**Finding the biaxial strain in the (001) plane that gives MgSiO3 (C2/c) a target density**

This search looks for the biaxial strain in the (001) plane that brings the density of MgSiO3 (C2/c) to 2.952 g/cm³, to within 0.005 g/cm³, using rigid-ion Morse calculations in LAMMPS. The set of permitted settings is limited to -0.75, 0, +0.75 and +1.5 %.

The first run, at 0 %, gives 3.019 g/cm³.

It is known that stretching a crystal usually lowers its density. As the value so far is too high, +1.5 % is the appropriate next setting. It yields 2.951 g/cm³. The target of 2.952 g/cm³ is met within the tolerance after two runs.